Among 14 crystals of space group R32, I looked for one with a band gap of 1.417 eV to within 0.200 eV. The calculations were done with PBE in Quantum ESPRESSO, one candidate at a time. The structures used here come from an earlier relaxation with PBEsol, not with the method used for these values.

We already know the mean atomic mass of all the candidates. They are listed here:

```
candidate  mean atomic mass (u)
CaZrGa2O6                    37
LiAgOs2O6                    59
ZrPbBi2O6                    81
Sc3BiO6                      44
KLiNb2Se6                    71
Ni3S2                        48
CaHfAl2O6                    37
Y2TiPbO6                     53
KLiNb2S6                     42
YAlO3                        33
LiNb2AgO6                    40
MgGeO3                       29
KLiNb2O6                     33
KLiTa2O6                     50
```

The choice was guided by earlier results for crystals of space group R32, where those with a higher mean atomic mass mostly had a smaller band gap.

1. The first calculation, for LiAgOs2O6, gave 0.000 eV.
2. The value is too low, so the next choice was Sc3BiO6, whose mean atomic mass is lower at 44 u. It came out at 3.234 eV.
3. Drawing a straight line through the last two results, the target should lie near a mean atomic mass of 52 u. The closest remaining candidate is Y2TiPbO6 (53 u), which gave 1.401 eV.

Since that is close enough to 1.417 eV, this crystal is the one the search was meant to find, and the search ends after three runs.